Question: at what pressure is the lattice parameter b of Ni3PdGe4 (Pm) equal to 3.4648 Å, within 0.0060 Å? Method: PBE calculations with SIESTA 5.4.2. Only the settings 0, 5, 10 and 15 GPa are available for runs.

The first run, at 0 GPa, gives 3.5291 Å. So far the result is too high. We know that pressure usually shortens the lattice parameters, so we move to 5 GPa and get 3.4785 Å. We need to go further in the same direction. At 10 GPa, the result is 3.4470 Å. The target 3.4648 Å falls between the results of the neighbouring settings 5 GPa and 10 GPa. Both are outside the tolerance, so no setting succeeds. The nearest is 5 GPa with 3.4785 Å, and a line through both results crosses the target at roughly 7.2 GPa.

The runs described above appear below in the same order as they were made.

| pressure (GPa) | b (Å) |
|---|---|
| 0 | 3.5291 |
| 5 | 3.4785 |
| 10 | 3.4470 |